This section determines the biaxial strain in the (010) plane at which the in-plane stress of TiPO4 (Cmcm) reaches 2.360 GPa, within 0.300 GPa. The answer is obtained from PBEsol calculations in VASP. The available runs are restricted to the settings -1, -0.5, +0.5 and +1 %.

A first calculation at -1 % gives -2.723 GPa.

The last value was too low. Because more stretching needs more tensile stress, the search continued at -0.5 %, where the value is -1.340 GPa.

Drawing a straight line through the two most recent results gives about +0.84 % for the target. The run at +1 %, the nearest available setting, gives 2.542 GPa.

With this result the target of 2.360 GPa is met within the tolerance, and the search ends.